# Finding the share of Ge replaced by Al that gives TiSiGe (Fdd2) a target lattice parameter c

For TiSiGe (Fdd2), I searched for the share of Ge replaced by Al that brings the lattice parameter c to 8.395 Å ± 0.003 Å. All runs used r2SCAN in GPAW 26.7.0. The available settings are limited to 0, 25, 50, 75 and 100 %, and I have no runs at any other value.

I started at 100 % and obtained 8.366 Å. Because the first result was too low at the extreme setting, only one side of the range is left to search. I took 75 % next and obtained 8.395 Å. The result lies within the tolerance of the target, so no further runs are needed.